A crystal with a refractive index of 2.44, within 0.03, is sought among 11 crystals that contain calcium. One candidate at a time is calculated with r2SCAN+D4 in the unnamed plane-wave code.

The table below gives the band gap of each candidate. All values come from earlier calculations.

```
candidate	band gap (eV)
Ca2MgN2 (Cc)	1.407
Ca2SiO4 (I4/mmm)	4.916
SrCa3O4 (Pm-3m)	3.893
Ca3N2 (R-3c)	1.238
Ca2ZnO3 (P-3m1)	3.808
CaBr2 (Pnnm)	5.149
Ca2CdO3 (P-3m1)	3.052
SrCa2O3 (Immm)	3.406
CaF2 (fluorite)	8.066
CaI2 (Pnnm)	3.939
CaMg5N4 (C2)	1.676
```

The choice of candidates is guided by earlier results for crystals that contain calcium. In these, the refractive index is mostly lower when the band gap is larger.

For Ca2ZnO3, the first candidate, the refractive index is 1.98. This result is too low, so the next candidate should have a smaller band gap. It is Ca2MgN2, with a band gap of 1.407 eV, and gives 2.44. This value is within the tolerance. The search ends with this crystal, after two runs.